The question addressed by these vdW-DF3-opt2 calculations in Quantum ESPRESSO is at which pressure the density of H4CN2O (P2_12_12) equals 1.516 g/cm³, within a tolerance of 0.009 g/cm³. Runs can be performed at 0, 0.5, 1 and 2 GPa, and at no settings in between.

Starting from 1 GPa, the first result is 1.635 g/cm³. At this point the result is too high. It is known that pressure raises the density. This points the search toward 0 GPa, where the value is 1.514 g/cm³. Since this falls within the tolerance, the search is finished.